# BN (wurtzite): determination of the pressure that yields a target minimum direct gap

It is to be determined at which pressure the minimum direct gap of BN (wurtzite) reaches 10.288 eV, within 0.006 eV. This is answered by calculations with G0W0@PBE in VASP. The crystal structures used here had been relaxed beforehand with PBE. Runs are possible at the following settings only: 0, 2, 4 and 8 GPa.

The first run is made at 0 GPa and gives 10.165 eV.

The first run was made at the extreme setting of the range, and the value obtained there was too low. Only settings on one side remain, so 4 GPa is run next. It gives 10.229 eV.

The last two runs are joined by a straight line, which meets the target at roughly 7.7 GPa. A run at 8 GPa, the nearest available setting, yields 10.290 eV.

The target is thereby met within the tolerance, so no further runs are made.